Among 14 crystals of space group Cm, we seek one with a longitudinal speed of sound of 3.693 km/s to within 0.200 km/s, calculating the longitudinal speed of sound with PET-OMat-S in UPET 0.3.1 for one candidate at a time.

For each candidate, the mean nearest-neighbour distance is already available from earlier calculations and is reported below.

| candidate | mean nearest-neighbour distance (Å) |
|---|---|
| TaNb2Al7Ni2 | 2.6596 |
| Si6Ge3Sn2C | 2.2983 |
| Ga3In3As4P2 | 2.4924 |
| HfSi3Ge2N8 | 1.8798 |
| Al4As2PN | 2.1748 |
| AlGa2In2P5 | 2.4152 |
| IrRuW2O10 | 1.9036 |
| Al6NiPt3Ru2 | 2.5864 |
| PtSn3Se7S | 2.5863 |
| Si6Ge3C | 2.2298 |
| Cd6Te3SeS2 | 2.6721 |
| Zn4Be2Te2Se3S | 2.3745 |
| Zr2HfTiN4 | 2.2225 |
| YAl3Ga2N6 | 1.9435 |

Previous results for crystals of space group Cm reveal an inverse correlation: those with a larger mean nearest-neighbour distance mostly exhibit a lower longitudinal speed of sound. This informs the order of evaluation.

1. The search starts with Al4As2PN, yielding 6.733 km/s.
2. With the value too high, a larger mean nearest-neighbour distance is sought, and TaNb2Al7Ni2 (2.6596 Å) is selected. It returns 6.259 km/s.
3. The result is above the target, so Cd6Te3SeS2, with a larger mean nearest-neighbour distance of 2.6721 Å, is calculated next and gives 3.376 km/s.

The search concludes without identifying a suitable crystal. The data gathered so far, together with the search criterion, place the required mean nearest-neighbour distance in the range 2.6596 Å to 2.6721 Å, yet no candidate still awaiting calculation lies in this range. The nearest value, 3.376 km/s, belongs to Cd6Te3SeS2.